**TaVO5 (Pm): finding the pressure that gives a chosen effective hole mass**

Which pressure brings the effective hole mass of TaVO5 (Pm) to 1.919 mₑ, within 0.007 mₑ? Calculations with PBE, carried out in CP2K, settle this. The crystal structures had been relaxed beforehand with a different method, r2SCAN. Runs are possible at 0, 1.5, 3 and 4.5 GPa and at no other setting.

The first run, at 1.5 GPa, gives 1.956 mₑ.
The value exceeds the target. To learn the direction, we try 0 GPa, which gives 2.015 mₑ.
By a linear estimate, the target lies at about 2.4 GPa. The closest setting we can use is 3 GPa, which gives 1.914 mₑ.
This value is close enough to the target of 1.919 mₑ. No further run is needed.